Screening crystals of space group Cm by effective electron mass

Search among 12 crystals of space group Cm for an effective electron mass of 0.32 mₑ within 0.04 mₑ, calculating one candidate at a time with PBEsol in the unnamed code. The table gives the band gap of each candidate, taken from earlier calculations.

```
candidate,band gap (eV)
Mg4Te3S,1.82
LuYO3,3.80
Mg2Cd2Te3S,1.10
Sc2AlIn2N5,1.83
Sc2Al3BN6,1.77
Al2InSb2As,0.54
MgZn4CdO6,0.73
Ga5InP6,1.35
ScAlIn2N4,1.29
ZnCd2Te3,0.72
AlGa5As3P3,1.04
Mg5CdO6,2.08
```

For crystals of space group Cm, earlier results link a larger band gap mostly to a larger effective electron mass, which guides the next choice. Start with MgZn4CdO6. Its effective electron mass is 0.15 mₑ. That is too low, so the next candidate has a larger band gap: AlGa5As3P3, with 1.04 eV. It gives 0.10 mₑ. Against the rule of thumb, AlGa5As3P3 lies further from the target. Band gap is not the whole story. Continuing. A crystal with a larger band gap is needed because the last value is too low. The choice falls on ScAlIn2N4 (band gap 1.29 eV), which gives 0.21 mₑ. Linear estimate from the last two results: band gap about 1.54 eV. Closest remaining is Ga5InP6, at 1.35 eV, giving 0.12 mₑ. With Ga5InP6 the result moved away from the target. So band gap is not all that counts, and the search continues. Since the value is too low, the next candidate should have a larger band gap. We take Mg4Te3S, with 1.82 eV, which gives 0.23 mₑ. The last two results, joined by a straight line, reach the target at a band gap of approximately 2.20 eV. The next candidate is therefore Mg5CdO6 (2.08 eV), giving 0.32 mₑ. It is within tolerance, so this is the crystal sought.